Which of 14 crystals that contain tantalum reaches an elastic constant C13 of 55.8 GPa, within 7.0 GPa, is settled by calculation. With SevenNet-0 in SevenNet, the candidates are treated one at a time. The table below lists the formation energy of each candidate, as known from earlier calculations.

```
candidate	structure	formation energy (eV/atom)
TaNbC	R3m	-0.57
LiTaO2	P6_3/mmc	-2.33
Ta3Cu2	I4/mmm	0.03
Ti2Ta2NbNi5	P4/mmm	-0.22
Hf3Ta2WN6	P-6	-1.08
TaWMoP3	P3m1	-0.66
KLiTa2O6	R3	-2.67
Hf6TaC7	R-3m	-0.96
TaW2Mo	P4mm	-0.15
TaNbN	P4/nmm	-0.74
Ta2NbC3	P-3m1	-0.61
Ca2TaSnO6	P4/mmm	-2.45
TaMoN2	P-3m1	-0.68
Li4TaNb2BiO12	R3	-2.24
```

Earlier results for crystals that contain tantalum show that those with a higher formation energy mostly have a higher elastic constant C13. This guides the choice of the next candidate. For TaNbN, the first candidate, the calculation gives an elastic constant C13 of 159.6 GPa. The result lies above the target. We therefore turn to a crystal with a lower formation energy, namely Li4TaNb2BiO12 (−2.24 eV/atom), and obtain 60.6 GPa. Its result lies within the tolerance of the target, so this is the crystal sought, found after two runs.